Tuning the density of Si2Ge3Pb (P3m1) through the biaxial strain in the (0001) plane

We want to find the biaxial strain in the (0001) plane at which the density of Si2Ge3Pb (P3m1) reaches 5.093 g/cm³, within 0.008 g/cm³. To answer this, we run PBE calculations in CP2K. The settings open to us are limited to 0, +0.75, +1.5 and +2.25 %, so only these can be considered.

We begin at 0 %, which gives 5.206 g/cm³.

We know that stretching a crystal usually lowers its density. With the current value too high, this points to +0.75 % as the next setting, and the run there gives 5.148 g/cm³.

If we draw a straight line through the last two results, it meets the target near +1.46 %. We therefore run at +1.5 %, the closest available setting, and obtain 5.094 g/cm³.

Since this falls within the tolerance, the search ends after three runs.